Calculations with PBE, run in VASP 6.6.1, are used to locate the thickness of a hydrogen-capped film with (11-20) faces at which the band gap of SiC (wurtzite) comes to 3.42 eV, with a tolerance of 0.03 eV. Relaxation of the crystal structures had been carried out with PBEsol before the present calculations. Calculations are available at 6.2, 7.7, 9.2 and 10.8 Å and at no other settings.

We begin at 10.8 Å, where the calculation yields 2.78 eV. Too low a value from the first run, made at the end of the available range, leaves only one direction open. The next run therefore uses 9.2 Å and gives 2.85 eV. Moving the same way as before, but further, the next run at 7.7 Å gives 3.06 eV. That step was in the right direction, though too short. Going on to 6.2 Å gives 3.41 eV. The target of 3.42 eV is thereby met within the tolerance, after four runs in all.